**Crystals that contain silicon: screening by formation energy**

Target: a formation energy of -0.8066 eV/atom ± 0.1000 eV/atom, sought among 13 crystals that contain silicon. Each candidate is a separate r2SCAN calculation in VASP 6.6.1.

Previous calculations supply the volume per atom of each candidate, shown in the table that follows.

| candidate | structure | volume per atom (Å³) |
|---|---|---|
| SiSnP2 | I-42d | 21.68 |
| Co2Pt2SiGe3 | Pm | 14.26 |
| ScAuSi | half-Heusler | 19.49 |
| TiSi2GeO8 | P-1 | 8.81 |
| K3SiBr7 | P4/mbm | 32.78 |
| HfPdSi | Pnma | 15.99 |
| HfTiMo2Si4 | Pm | 14.89 |
| TiTaSi | P3_212 | 15.89 |
| Zr2SiGeO8 | I-4m2 | 11.39 |
| TiSiGe2O8 | Pmmn | 9.23 |
| Si3Ge4Sn | Cm | 22.97 |
| Ti3WSi2Ge2 | Pmmm | 15.15 |
| GeSiO3 | cubic perovskite | 9.16 |

For crystals that contain silicon, earlier results link a larger volume per atom to a higher formation energy in most cases, so candidates were chosen with this in mind. The search begins with TiSi2GeO8, whose formation energy comes out at -2.7122 eV/atom. Too low. Moving to a larger volume per atom, the search takes SiSnP2, at 21.68 Å³, which returns 0.0596 eV/atom. Draw a straight line through the last two results. It reaches the target near a volume per atom of 17.66 Å³. The closest remaining candidate is HfPdSi (15.99 Å³), and it gives -0.9880 eV/atom. With the result too low, the next choice is ScAuSi, which has a larger volume per atom (19.49 Å³). The calculation gives -0.7457 eV/atom. Target reached: ScAuSi gives -0.7457 eV/atom, after four runs in total.